Among 10 crystals that contain bismuth, the one with a mean nearest-neighbour distance of 2.04 Å, within 0.04 Å, is sought. Candidates are calculated one after another with AM05, using SIESTA 5.4.2.

The candidates and their known mean atomic mass are listed below.

```
candidate,mean atomic mass (u)
Li2VBiO6 (R3),37.0
NaBiTeSe (P3m1),109.6
Bi2P2Te2S (P2/m),109.6
Li2BiAsO6 (R3),39.4
Li2BiPO6 (R3),35.0
SnPbBiP (R3m),141.5
MgTiBi2O6 (R3),58.6
Sr2Hf2Pb2Bi (Cc),165.1
MgHfBi2O6 (R3),71.7
Li2BiSbO6 (R3),44.1
```

For crystals that contain bismuth, a higher mean atomic mass has in earlier results usually been accompanied by a larger mean nearest-neighbour distance. The next candidate was selected accordingly. The first calculation, for MgHfBi2O6, yields a mean nearest-neighbour distance of 2.12 Å. To lower the result, a candidate with a lower mean atomic mass is selected: MgTiBi2O6 (58.6 u), giving 2.05 Å. As the result lies within the tolerance, the search ended with this crystal.